This section finds the biaxial strain in the (0001) plane at which the density of LiC6 (P6/mmm) comes to 2.293 g/cm³, within 0.010 g/cm³, using calculations with GFN1-xTB in tblite. Calculations are available only at -3, -1.5, 0, +1.5 and +3 %.

A first run at 0 % yields 2.201 g/cm³. The value found up to this point is too low. Stretching a crystal usually lowers its density, so the search moves to -3 %, where the result is 2.320 g/cm³. The target lies between the results at -3 % and 0 %, so the next run is at -1.5 %, between the two. It gives 2.260 g/cm³. Since -3 % and -1.5 % are neighbouring settings whose results bracket the target of 2.293 g/cm³, and neither is within the tolerance, no setting fits. The best available is -3 %, giving 2.320 g/cm³. Joining the two results by a straight line suggests about -2.3 %.